### Search over share of Te replaced by Se for a target mean nearest-neighbour distance in Bi2Te3 (R-3m)

The task is to find the share of Te replaced by Se at which the mean nearest-neighbour distance of Bi2Te3 (R-3m) reaches 3.0190 Å, within 0.0100 Å, using PET-OMat-S+D3(BJ) calculations in UPET 0.3.1. Runs are possible at 0, 33.3, 66.7, 83.3 and 100 % only, so the answer has to be one of these settings.

A first run is made at 0 % and gives 3.1023 Å.

With the first setting already at the limit of the range and its result too high, every remaining candidate lies on one side. Next in line is 66.7 %, with a result of 2.9450 Å.

The last two runs, joined by a straight line, point to about 35 %. The run is made at 33.3 %, the nearest available setting, with a result of 3.0161 Å.

With this value inside the tolerance, the search stops after three runs.